Take NiCuSe2S2 (P2/m). We change its strain along [001] under uniaxial stress until the mean nearest-neighbour distance is 2.292 Å, within 0.001 Å. The calculations are PBEsol, done in GPAW. There are runs at 0, +0.5, +1 and +1.5 %. Those are the only settings we can use.

The search begins at 0 %, which gives 2.288 Å. The value came out too low. What we know is that stretching a crystal usually moves its atoms apart. So +0.5 % is the sensible next step. It gives 2.292 Å. That is close enough to the target. The search took two runs.